Matching a target band gap within crystals that contain gallium

Which of these 16 crystals that contain gallium has a band gap of 2.216 eV, within 0.080 eV? I calculate the band gap one candidate at a time, with HSE06+D3(BJ) in VASP 6.6.1. The geometries come from an earlier PBE relaxation.

The mean atomic mass of each candidate is already known:

```
candidate     structure  mean atomic mass (u)
GaIn2P3           I-4m2                    65
Al2GaAsP2          P3m1                    43
GaCuO2         P6_3/mmc                    41
GaAgSbCl            R3m                    84
GaInSbAs            R3m                    95
Ga4Sb3As           P3m1                    90
Al2Ga2P3N            Pm                    38
Ga2InP3          P6_3mc                    58
Ga4AsP3            P3m1                    56
Al2Ga2P3N            Cm                    38
Ga4Sb2AsP            Pm                    79
AlGa2In9As12         Cm                    87
Al3GaS6              R3                    34
ZnGa2Te4           Aem2                   102
GaInS3         P6_3/mmc                    56
Ga2In2AsP3          R3m                    67
```

Earlier results for crystals that contain gallium show that those with a higher mean atomic mass mostly have a smaller band gap. I use this to choose candidates.

First candidate: GaIn2P3. Result: 1.483 eV. Too low a result was obtained, and the next candidate, Al2GaAsP2, was picked for its lower mean atomic mass of 43 u. Its result is 1.901 eV. That is below the target. Next is Al3GaS6, with a lower mean atomic mass of 34 u. Result: 2.788 eV. Linear estimate: the target lies near a mean atomic mass of 40 u. The closest remaining candidate is GaCuO2 (41 u), which gives 2.217 eV. This is the crystal I was looking for.